**Search for a target band gap among crystals of space group R-3**

Among 14 crystals of space group R-3, one is sought whose band gap equals 4.834 eV within 0.100 eV. Each candidate is calculated in turn with LAK in VASP. All structures had first been relaxed using r2SCAN, and these calculations start from the relaxed geometries. Before the search, the mean atomic mass of all candidates is known. The values are given below.

```
candidate   mean atomic mass (u)
Sc3AlO6                    25.78
CuAg4AuSn6                117.02
Mo6SbS8                    63.60
TiTaAl10                   41.55
SrSc2FeO6                  32.94
LaTaSn2O6                  65.33
TaNbAg2O6                  58.56
La3Rh2                    124.51
Li2MoGeSe6                 65.63
CaSc2FeO6                  28.18
Zr3Hf3AlSn                119.35
BaSc2FeO6                  37.91
MnGeO3                     35.11
NaBiO3                     55.99
```

For crystals of space group R-3, earlier results show a general trend: where the mean atomic mass is higher, the band gap is mostly smaller. This trend guides the choice. For the first candidate, NaBiO3, the calculated band gap is 1.708 eV. Since the result is below the target, a crystal with a lower mean atomic mass is chosen next. This is Sc3AlO6, whose mean atomic mass is 25.78 u, and its result is 4.814 eV. Since this result is within the tolerance of the target value, the search among the candidates is complete.